## Choice of strain along a shortest lattice vector under uniaxial stress for a target effective hole mass in As4Se4I2BrCl (single layer)

At what strain along a shortest lattice vector under uniaxial stress does As4Se4I2BrCl (single layer) have an effective hole mass of 1.03 mₑ, to within 0.01 mₑ? I find out with calculations in GPAW, using PBEsol. Only the settings 0, +0.75, +1.5 and +2.25 % are open to calculation.

I start at 0 % and obtain 0.97 mₑ. I began at an extreme setting, and the value came out too low. That leaves the settings on a single side, and of these I take +1.5 % next. The result is 1.08 mₑ.

A linear estimate from the last two runs puts the target near +0.82 %. I run at +0.75 %, the closest available setting, and get 1.03 mₑ. This meets the target of 1.03 mₑ within the tolerance, so no further run is needed.